Let us ask at what biaxial strain in the (001) plane the density of SiGe (I-4m2) equals 3.98 g/cm³, allowing a tolerance of 0.01 g/cm³. The answer comes from calculations with PBEsol, made in GPAW 26.7.0. We are restricted to the settings -2.4, -1.6, -0.8 and 0 %, since these are the only ones for which calculations can be run.

The search starts at 0 %, where the calculation gives 3.90 g/cm³.

The value so far is too low. Since stretching a crystal usually lowers its density, the next setting lies on the side that corrects this, and it is -1.6 %. It gives 3.98 g/cm³. The target of 3.98 g/cm³ is thus met within the tolerance, and the search ends.